This section determines the biaxial strain in the (001) plane at which C (diamond) has a maximum zone-centre phonon frequency without LO shift of 1371.74 cm⁻¹, to within 4.00 cm⁻¹, using r2SCAN calculations in VASP 6.6.1. Only a fixed set of settings could be run, namely -2, -1, 0, +1 and +2 %.

A first run at +2 % resulted in 1290.56 cm⁻¹. At the extreme setting used first, the result came out too low. This left settings on one side only, and the following run, at 0 %, gave 1322.70 cm⁻¹. A linear estimate from the last two results puts the target near −3.1 %. I used the closest available setting, −2 %, which gave 1374.08 cm⁻¹. With this value inside the tolerance, I ended the search, having made three runs.